### Search over strain along [0001] under uniaxial stress for a target transverse strain in TaWMo2N4 (P3m1)

Goal: find the strain along [0001] under uniaxial stress at which the transverse strain of TaWMo2N4 (P3m1) reaches -0.235 %, within 0.030 %. We run PBEsol calculations in VASP. The only settings we can calculate are -1, -0.5, +0.5 and +1 %.

We start at -1 % and get 0.263 %. We know that a crystal that is stretched in one direction usually shrinks across it. With the value too high, the next setting is +0.5 %, and it returns -0.119 %. From the last two runs a straight line gives roughly +0.96 %. We take +1 % as the nearest setting. Result: -0.238 %. That lies close enough to -0.235 %, and the search ends after three runs.